# The Poisson's ratio of FeSn2 (I4/mcm) as a function of share of Sn replaced by Pb: search for the target value

At which share of Sn replaced by Pb does the Poisson's ratio of FeSn2 (I4/mcm) come to 0.435, within 0.003? This is answered by SevenNet-l3i5 calculations carried out in SevenNet. Results can be obtained at 25, 50, 75 and 100 % and at no intermediate or additional settings.

The calculation at 75 % yields 0.409.

Since the result is too low and one run does not show the direction, 100 % is tried next. The result is 0.436. Since the target is reached within the tolerance, the search is complete.